Target: a Debye temperature of 546.29 K, within 10.00 K, among 15 crystals that contain rhenium. Calculations run one candidate at a time, with MACE-MPA-0 in MACE 0.3.16.

From earlier calculations, mean nearest-neighbour distance for each candidate is as follows.

| candidate | structure | mean nearest-neighbour distance (Å) |
|---|---|---|
| YRe2GeC | Cmcm | 2.2186 |
| ReMoB2 | P2/c | 2.0592 |
| NiReGe | half-Heusler | 2.4442 |
| ZrNb2Re | P2/m | 2.7591 |
| Sr2LiReO6 | Fm-3m | 2.0960 |
| FeNi2Re | Pmmm | 2.5244 |
| Sr2TiReO6 | Fm-3m | 2.1490 |
| TaNbRe2 | C2/m | 2.7297 |
| TiTaNb2Re4 | P2/m | 2.6951 |
| ReW2O9 | P-3m1 | 1.9072 |
| Re3P | I-42m | 2.4036 |
| ReMoSbS2 | Pm | 2.4557 |
| CsReS4 | I4_1/amd | 2.4049 |
| Mn2ReSnC | P4/mmm | 2.1614 |
| YTaZnRe | F-43m | 2.8501 |

Earlier results for crystals that contain rhenium show that those with a larger mean nearest-neighbour distance mostly have a lower Debye temperature. This guides the choice. Re3P is calculated first and gives 332.67 K. That is below the target, so the next candidate should have a smaller mean nearest-neighbour distance: ReW2O9, whose mean nearest-neighbour distance is 1.9072 Å. It gives 552.31 K. This is the crystal sought, and the search ends.